Which biaxial strain in its plane gives GaSb3Te2Se4 (single layer) a film height of 7.547 Å, within 0.050 Å? This is found by calculation, with PBE in VASP 6.6.1. Runs are possible only at 0, +1.5, +3 and +6 %.

Starting at 0 %, the value comes out at 8.083 Å. +1.5 % comes next and gives 7.828 Å. The opening run, made at the end of the range, came out too high, which left only one direction to search.

Drawing a straight line through the last two results puts the target near +3.2 %. At +3 %, the nearest available, the value is 7.561 Å. That is within the tolerance, so the search ends here.

For reference, the runs above in the order they were made.

```json
[
  {"strain (%)": 0, "height (Å)": 8.083},
  {"strain (%)": 1.5, "height (Å)": 7.828},
  {"strain (%)": 3, "height (Å)": 7.561}
]
```